At which thickness of a film with (100) faces does Rh5Ru (C2/m) attain a density of states near the Fermi level of 1.142 states/eV per atom, within a tolerance of 0.006 states/eV per atom? Calculations with PBE in CP2K are used to answer this. All calculations were performed on structures that had been relaxed beforehand with PBEsol. Runs can be carried out at 5.7, 11.3, 17 and 22.7 Å only.

At 11.3 Å, the starting point, the calculation returns 1.228 states/eV per atom.

The target has been exceeded. A second point is needed to determine the direction, so a run at 22.7 Å follows, giving 1.141 states/eV per atom. The run at 22.7 Å gives 1.141 states/eV per atom, which satisfies the target of 1.142 states/eV per atom. The search is complete after two runs.